## Searching over the biaxial strain in the (0001) plane for a wanted band gap of GaInS2 (P6_3mc)

At which biaxial strain in the (0001) plane does the band gap of GaInS2 (P6_3mc) reach 1.851 eV, within 0.050 eV? We answer this with calculations using PBE0@PBE in GPAW 26.7.0. The atomic positions and cells had already been relaxed with r2SCAN+D3(BJ). The calculations can be done only at -1.5, 0, +1.5 and +3 %.

We start at 0 %. The result is 2.564 eV. The value is too high. To find the direction, we try +3 %. This gives 1.874 eV. The value lies within the tolerance. We stop after two runs.